Which biaxial strain in the (010) plane gives Fe3Ni5Pt4 (Amm2) a mean nearest-neighbour distance of 2.461 Å, within 0.002 Å? To find out, we calculate the mean nearest-neighbour distance with EAM in LAMMPS at several settings. Only the settings 0, +1.5, +3 and +4.5 % are open to calculation, and no values in between can be tried.

The first run, at +3 %, gives 2.484 Å. Too high, then. One point says nothing about direction, so we add a run at +1.5 % and obtain 2.506 Å.

A linear estimate from the last two runs puts the target near +4.6 %. The nearest setting we can use is +4.5 %, and it gives 2.461 Å. This result lies within the tolerance, which completes the search.